## TaNbN2 (P-6m2): thickness of a film with (11-20) faces needed for a chosen density of states near the Fermi level

For TaNbN2 (P-6m2), the thickness of a film with (11-20) faces is varied until the density of states near the Fermi level is 0.37 states/eV per atom within 0.02 states/eV per atom. Each run is a PBEsol calculation in VASP. Calculations are available at 4.4, 5.9, 7.4 and 8.9 Å and at no other settings.

The first run, at 4.4 Å, gives 0.73 states/eV per atom.

The first run used an extreme setting and gave a value that is too high, so only settings on one side remain. Next is 5.9 Å, which gives 0.63 states/eV per atom.

The step helped but fell short. Continuing to 7.4 Å gives 0.48 states/eV per atom.

The last change moved toward the target without reaching it, so 8.9 Å is next and gives 0.37 states/eV per atom.

Close enough to 0.37 states/eV per atom, and the search stops here.